The task is to find, among 15 crystals that contain niobium, one whose mean nearest-neighbour distance is 2.87 Å, within 0.03 Å. I calculate candidates one by one with PBE in Quantum ESPRESSO.

The table below lists the mean atomic mass of each candidate, which is already known.

<table>
<tr><th>candidate</th><th>mean atomic mass (u)</th></tr>
<tr><td>NbW2 (Cmmm)</td><td>153.5</td></tr>
<tr><td>NbFeSb (half-Heusler)</td><td>90.2</td></tr>
<tr><td>HfNbN2 (I4_1/amd)</td><td>74.9</td></tr>
<tr><td>NbAu7 (Im-3m)</td><td>184.0</td></tr>
<tr><td>Ta2NbVN4 (P3m1)</td><td>70.2</td></tr>
<tr><td>NbMoCN (P6_3mc)</td><td>53.7</td></tr>
<tr><td>TiNbAlMo (F-43m)</td><td>65.9</td></tr>
<tr><td>TaNbAg2O6 (P4/m)</td><td>58.6</td></tr>
<tr><td>TaNb2V2N5 (R3m)</td><td>53.9</td></tr>
<tr><td>HfNb5N6 (Cmmm)</td><td>60.6</td></tr>
<tr><td>KNbO3 (R3m)</td><td>36.0</td></tr>
<tr><td>Sr2NbGaO6 (Fm-3m)</td><td>43.4</td></tr>
<tr><td>NbFeB (P-62m)</td><td>53.2</td></tr>
<tr><td>TiNbSi2 (Cmmm)</td><td>49.2</td></tr>
<tr><td>Nb7Co6 (R-3m)</td><td>77.2</td></tr>
</table>

Earlier results for crystals that contain niobium show that those with a higher mean atomic mass mostly have a larger mean nearest-neighbour distance, and I use that to guide the choice.

1. First comes Nb7Co6. Its mean nearest-neighbour distance is 2.54 Å.
2. That is too low, so I take a crystal with a higher mean atomic mass next: NbW2, whose mean atomic mass is 153.5 u. It gives 2.76 Å.
3. Too low, so I move to a higher mean atomic mass. NbAu7 has 184.0 u and comes out at 2.86 Å.

That is within the tolerance, so this is the crystal the search was for.